To find which of 10 crystals that contain magnesium has a volume per atom of 21.5 Å³ within 0.5 Å³, we run PBE calculations in SIESTA, one candidate at a time.

We already know the mean atomic mass of each candidate, collected in the table below.

| candidate | structure | mean atomic mass (u) |
|---|---|---|
| Mg6AuPt | P-6m2 | 67.23 |
| MgZnCd2Te4 | Cm | 103.11 |
| Mg3Te2Se | P-6m2 | 67.85 |
| MgPd3 | I4/mmm | 85.89 |
| MgZnCd2O4 | Cm | 47.31 |
| MgZnO2 | F-43m | 30.42 |
| Mg3SiGe2N6 | P31m | 27.53 |
| Mg2Ag2CO | R3m | 48.73 |
| MgZn2 | cubic Laves | 51.69 |
| MgTiNi2Bi2 | R3m | 101.25 |

Earlier results for crystals that contain magnesium show that those with a higher mean atomic mass mostly have a larger volume per atom, which helps guide the choice here.

We begin with Mg2Ag2CO, whose volume per atom comes out as 14.8 Å³. Too low, so a higher mean atomic mass is called for. The next choice is MgPd3, at 85.89 u, and it yields 15.7 Å³. With the result below the target, we try MgZnCd2Te4, whose mean atomic mass of 103.11 u is higher. Its result is 33.7 Å³. A linear estimate through the two most recent results gives a mean atomic mass of about 91.44 u. Of the candidates still available, MgTiNi2Bi2 lies nearest at 101.25 u, and its result is 19.8 Å³. No untried candidate has a mean atomic mass between 101.25 u and 103.11 u, which is where the results so far and the search rule place the wanted crystal. The search therefore ends here without a hit, with MgTiNi2Bi2 closest at 19.8 Å³.